Which of 11 films with (10-10) faces has a density of states near the Fermi level of 0.690 states/eV per atom, within 0.010 states/eV per atom? Candidates are calculated one at a time with PBEsol in VASP.

Earlier calculations give the mean nearest-neighbour distance of each candidate:

\begin{tabular}{lrrr}
\hline
candidate & crystal structure & film & mean nearest-neighbour distance (Å) \\
\hline
TaW6(10-10) & R-3 & 10.3 Å & 2.65 \\
NiAs(10-10) & – & 9 Å, As at the surface & 2.36 \\
FeSb(10-10) & NiAs type & 13.7 Å & 2.51 \\
SiC(10-10) & NiAs type & 9.9 Å & 1.99 \\
AlCu(10-10) & R-3m & 4.0 Å & 2.47 \\
LaInPd2(10-10) & P6\_3/mmc & 8.0 Å & 2.75 \\
Zr2HfCN2(10-10) & P-3m1 & 11.2 Å & 2.17 \\
Zr2HfN3(10-10) & P-3m1 & 5.5 Å & 2.07 \\
CrSb(10-10) & NiAs type & 13.7 Å & 2.68 \\
CoCuSn2(10-10) & P-3m1 & 6.9 Å & 2.49 \\
Ta2NbC3(10-10) & P-3m1 & 10.9 Å & 2.11 \\
\hline
\end{tabular}

Among films with (10-10) faces, earlier results show that a larger mean nearest-neighbour distance mostly goes with a higher density of states near the Fermi level. This guides the choice of candidates.

SiC(10-10) comes first and gives 0.409 states/eV per atom.

Too low. A candidate with a larger mean nearest-neighbour distance is next, NiAs(10-10) (2.36 Å), which gives 0.684 states/eV per atom.

The crystal therefore meets the target 0.690 states/eV per atom, which completes the search.